# Screening sheets that contain iodine for a chosen electron affinity

Out of 16 sheets that contain iodine, which one has an electron affinity of 2.252 eV within 0.100 eV? Candidates are calculated one at a time with PBE in CP2K 2026.2 to answer this. From earlier calculations, the band gap of each candidate is already known:

```json
[
  {"candidate": "SrIF", "band gap (eV)": 4.527},
  {"candidate": "VIBrO", "band gap (eV)": 0.610},
  {"candidate": "NaGaI4", "band gap (eV)": 1.052},
  {"candidate": "ZnSnI4", "band gap (eV)": 1.594},
  {"candidate": "CaI2", "band gap (eV)": 4.091},
  {"candidate": "SnPbI4", "band gap (eV)": 2.180},
  {"candidate": "NbSeSI2", "band gap (eV)": 1.396},
  {"candidate": "CaHI", "band gap (eV)": 3.848},
  {"candidate": "Ge2IN", "band gap (eV)": 0.889},
  {"candidate": "BaIF", "band gap (eV)": 4.565},
  {"candidate": "TaSeSI2", "band gap (eV)": 1.327},
  {"candidate": "NaAlI4", "band gap (eV)": 1.836},
  {"candidate": "LaBiI6", "band gap (eV)": 2.967},
  {"candidate": "Cd2I3Cl", "band gap (eV)": 2.319},
  {"candidate": "CdSnI4", "band gap (eV)": 1.936},
  {"candidate": "GeSnI4", "band gap (eV)": 1.906}
]
```

Since earlier results for sheets that contain iodine show that a larger band gap mostly comes with a smaller electron affinity, that relation is used to decide which candidate to try.

The search begins with NbSeSI2, for which the electron affinity is 3.895 eV. The result is too high, so a crystal whose band gap is larger comes next. That is CaHI (3.848 eV), which gives 2.986 eV. Being too high, this calls for a candidate with a band gap that is larger. BaIF, at 4.565 eV, gives 2.197 eV. That does it: BaIF gives 2.197 eV, found in three runs.